Search for the strain along [001] under uniaxial stress that gives VPt (Pmma) a target density

The strain along [001] under uniaxial stress is to be found at which VPt (Pmma) has a density of 14.06 g/cm³, within 0.02 g/cm³. Calculations are done with rVV10 in Quantum ESPRESSO. Only the settings 0, +1.5, +3 and +4.5 % can be used for runs.

At +4.5 %, the first result is 13.73 g/cm³.
So far the result is too low. It is known that stretching a crystal usually lowers its density. The next setting was therefore +1.5 %, which gave 13.94 g/cm³.
The last two runs, joined by a straight line, point to about -0.2 %. At 0 %, the nearest available, 14.05 g/cm³ is obtained.
This result lies within the tolerance, so no further runs are needed. Total: three runs.